The in-plane stress of Ni4Si3Ge (Pm) is to be brought to -4.458 GPa, within 0.400 GPa, by choosing the biaxial strain in the (001) plane. PBE calculations in VASP are used. The possible settings are -1.6, -0.8, +0.8 and +1.6 %. Values between them were not calculated.

At +1.6 %, the first result is 3.823 GPa. So far the value was too high. The search moved to -0.8 % because more stretching needs more tensile stress. This run gave -2.102 GPa. By a linear estimate, the target lies at about -1.75 %. The run is made at -1.6 %, the nearest possible setting. It yields -4.343 GPa. The result lies within the tolerance. No further runs were needed.